**Locating a crystal of specified formation energy among crystals that contain gallium**

Which of 13 crystals that contain gallium has a formation energy of -0.69 eV/atom, within 0.05 eV/atom? The formation energy is calculated for one candidate at a time with PBEsol in Quantum ESPRESSO 7.5.

The known mean atomic masses of the candidates are as follows.

```
candidate             mean atomic mass (u)
Y3ScGaInN6 (Cm)                       48.4
YGa3O6 (R3)                           39.4
Ga2In5N7 (R3m)                        58.0
Al3Ga3Sb2As3P (P31m)                  65.8
Al2Ga2Se3S3 (Cm)                      52.7
GaBPN (P3m1)                          31.4
Nb6GaPt (Pm-3)                       102.8
ScAl6GaN8 (F-43m)                     24.3
GaFe3O6 (R3)                          33.3
Ga3AsP2 (Imm2)                        57.7
Ga3AlN4 (Cm)                          36.5
Ga4PN3 (P3m1)                         44.0
Al7GaCu4 (R3m)                        42.7
```

In earlier results for crystals that contain gallium, those with a higher mean atomic mass have mostly shown a higher formation energy. The search makes use of this. The first candidate is GaFe3O6, with a formation energy of -1.46 eV/atom. The value lies below the target, so Ga3AsP2, whose mean atomic mass of 57.7 u is higher, is calculated next, giving -0.37 eV/atom. Drawing a straight line through the two latest results gives a mean atomic mass of roughly 50.5 u. Y3ScGaInN6, with 48.4 u, is nearest among those remaining and returns -1.24 eV/atom. A linear estimate from the last two results places the target near a mean atomic mass of 54.3 u. The closest remaining candidate is Al2Ga2Se3S3, at 52.7 u, which yields -0.72 eV/atom. The target is met by Al2Ga2Se3S3, at -0.72 eV/atom, after four runs.